**Progress report: searching films that contain scandium for a chosen ionisation energy**

The question is which of 13 films that contain scandium has an ionisation energy of 3.8 eV, within 0.1 eV. We calculate the ionisation energy with PBE in GPAW, one candidate at a time. We start from the band gap of each candidate, which earlier calculations provide:

```
candidate,crystal structure,film,band gap (eV)
LiScS2(11-20),R-3m,5.5 Å,1.040
Sc2O3(10-11),R-3c,4.4 Å,3.046
Sc2GeTe3Se(010),Imm2,5.9 Å,0.534
NaScTeS(11-20),R3m,6.0 Å,0.984
YScIn2N4(11-20),–,"7 Å, Y at the surface",1.170
ScAlO3(001),C2/m,6.4 Å,3.919
Rb2KScH6(110),Fm-3m,13.0 Å,2.723
ScAlN2(11-20),R-3m,9.2 Å,0.983
Sc2AlIn2N5(010),Imm2,4.6 Å,0.893
ScSnSe2I(100),I-4m2,9.0 Å,1.399
ScInN2(010),Cmmm,11.5 Å,0.197
ScAl3O6(10-10),P-3m1,5.4 Å,3.082
Sc2AlInN4(11-20),P3m1,3.5 Å,1.755
```

Within films that contain scandium, earlier results link a larger band gap to a higher ionisation energy in most cases. This relation shapes the choice of candidates.

1. For the first candidate, Rb2KScH6(110), the result is 4.6 eV.
2. The result is above the target, which points to a crystal with a smaller band gap. Next is Sc2AlInN4(11-20) (1.755 eV), giving 4.5 eV.
3. The target lies lower, so we went to a crystal with a smaller band gap: Sc2AlIn2N5(010), at 0.893 eV, which gives 4.2 eV.
4. That is too high, so the next candidate should have a smaller band gap. We chose ScInN2(010), whose band gap is 0.197 eV, and it gives 3.8 eV.

That matches the target of 3.8 eV within the tolerance, and the search ends after four runs.